Which biaxial strain in the (100) plane gives Pt2Si (I4/mmm) the right Fermi velocity

At which biaxial strain in the (100) plane does Pt2Si (I4/mmm) reach a Fermi velocity of 10.956 ×10⁵ m/s, within 0.050 ×10⁵ m/s? We answer that by running SCAN+rVV10 calculations in VASP 6.6.1. The runs are limited to 0, +1.2, +2.4 and +3.6 %, with nothing in between.

At 0 %, the result is 10.540 ×10⁵ m/s. Here the first run already used the outermost setting and landed too low. With only one side left to try, we take +2.4 %, and the result is 11.217 ×10⁵ m/s.

A linear estimate based on the last two runs says about +1.5 %. The nearest setting we have is +1.2 %, giving 10.926 ×10⁵ m/s. That lands inside the tolerance around the target of 10.956 ×10⁵ m/s, so we stop.